**Search over share of In replaced by Ag for a wanted lattice parameter c of GaInS2 (I4/mcm)**

The question was at which share of In replaced by Ag the lattice parameter c of GaInS2 (I4/mcm) reaches 5.90 Å, within 0.01 Å. It was answered by calculations with r2SCAN in VASP 6.6.1. Runs can only be carried out at the following settings: 0, 25, 50, 75 and 100 %.

The first run, at 75 %, gave 6.05 Å. Too high a value was obtained, and one run does not show which way to go. A second run at 25 % gave 5.96 Å. This moved toward the target but not far enough, and the next run was made further on, at 0 %. It gave 5.90 Å. With this result the target of 5.90 Å is reached within the tolerance, and the search was ended after three runs.